Among 16 crystals that contain magnesium, one with a band gap of 3.5 eV is sought. The tolerance is 0.3 eV. Candidates are calculated one after the other with GLLB-SC in GPAW 26.7.0. The geometries were not relaxed in these runs. They had been relaxed with PBEsol before.

Each candidate's mean atomic mass is given in the following table.

| candidate | mean atomic mass (u) |
|---|---|
| LiMgBi (half-Heusler) | 80 |
| Mg5Cd3Se8 (P222) | 68 |
| Mg4H5F3 (Imm2) | 13 |
| MgHfN2 (I-42d) | 58 |
| MgBeHg2S4 (P3m1) | 70 |
| MgH2 (rutile) | 9 |
| Mg2SeS (Cm) | 40 |
| Mg5HgTe2Se3S (Cm) | 71 |
| Mg3Sb2 (Pn-3m) | 63 |
| MgZnHgTe3 (C222_1) | 112 |
| Mg3CdF8 (Amm2) | 28 |
| MgZn3S4 (P-43m) | 44 |
| MgHgSe2 (R3m) | 96 |
| BaMgZrHfO6 (Pmmm) | 53 |
| MgS (rock salt) | 28 |
| MgSiS3 (Cc) | 30 |

Earlier results for crystals that contain magnesium show a trend. Those with a higher mean atomic mass mostly have a smaller band gap. This guides the choice. The rule applies only to crystals that contain magnesium. MgBeHg2S4 is calculated first. Its band gap is 1.1 eV. Too low. The next pick is MgZn3S4, whose mean atomic mass is lower, at 44 u. The result is 4.1 eV. The last two results suggest, on a straight line, a mean atomic mass of about 49 u. The nearest candidate still open is BaMgZrHfO6 (53 u). Its result is 5.8 eV. With BaMgZrHfO6, the result drifted away from the target. So the mean atomic mass is only a rough guide. The search goes on. To lower the result, the next crystal has a higher mean atomic mass: Mg5Cd3Se8, 68 u, giving 3.4 eV. That is the crystal looked for. No further candidates are needed.